# Target mean nearest-neighbour distance for WMoO6 (P4mm): scan of pressure

The mean nearest-neighbour distance of WMoO6 (P4mm) is to reach 1.817 Å within 0.001 Å. The pressure needed is found by calculations with PBE in SIESTA 5.4.2. Only the settings 0, 3, 6 and 9 GPa are available for runs.

Run 1 at 0 GPa: 1.827 Å.

Current value: too high. Because pressure usually brings the atoms closer together, the search moves to 3 GPa and obtains 1.825 Å.

Moving further the same way, to 9 GPa, gives 1.817 Å.

The search is complete after three runs, as this result lies within tolerance.